**The volume per atom of SiH9C3Cl (P2_1/m) as a function of pressure**

This exercise finds the pressure giving SiH9C3Cl (P2_1/m) a volume per atom of 8.71 Å³, within 0.10 Å³. All runs are rVV10 calculations in the unnamed plane-wave code. Only the settings 0, 2, 4 and 8 GPa are available for runs.

We start at 2 GPa and obtain 9.31 Å³. It is known that pressure lowers the volume per atom. The value so far is too high, so the next run uses 4 GPa, with a result of 8.66 Å³. This meets the target of 8.71 Å³ within the tolerance, and the search stops. For exactly 8.71 Å³, interpolation between the runs gives a setting of about 3.85 GPa.